Searching crystals of three elements for a target formation energy

We want a crystal among 11 crystals of three elements whose formation energy is -1.217 eV/atom to within 0.080 eV/atom. Each candidate is calculated separately with SevenNet-l3i5 in SevenNet 0.13.0.

The candidates and their known mean atomic masses:

```
candidate	mean atomic mass (u)
ZrAl4C4 (P-3m1)	27.47
Ta3VC4 (Cmmm)	80.23
CuScO2 (P3m1)	35.12
AlPO4 (I-4)	20.33
CuAuSn2 (Pnnm)	124.48
HfTaNi2 (P4/mmm)	119.21
Tl3BiSe3 (R3m)	151.29
InSbF6 (R-3)	43.82
Ta3NbIr4 (I4/mmm)	175.58
TaNb2N3 (C2/m)	68.13
Zn2SnO3 (Cm)	49.58
```

Earlier results for crystals of three elements show that those with a higher mean atomic mass mostly have a higher formation energy. This guides the choice. The search starts with HfTaNi2, which yields -0.310 eV/atom. The value is too high. Moving to a lower mean atomic mass, we take Ta3VC4, whose mean atomic mass is 80.23 u, and obtain -0.572 eV/atom. The result lies above the target. A crystal with a lower mean atomic mass comes next, InSbF6 (43.82 u), and gives -2.300 eV/atom. A linear estimate from the last two results places the target near a mean atomic mass of 66.64 u. The closest candidate left is TaNb2N3, at 68.13 u, which yields -0.934 eV/atom. A straight line through the two latest results reaches the target at a mean atomic mass near 63.09 u. Zn2SnO3 has the closest mean atomic mass of the remaining crystals, 49.58 u, and yields -1.230 eV/atom. With this result, the crystal fits the target of -1.217 eV/atom, and no further candidates are needed. The search took five runs.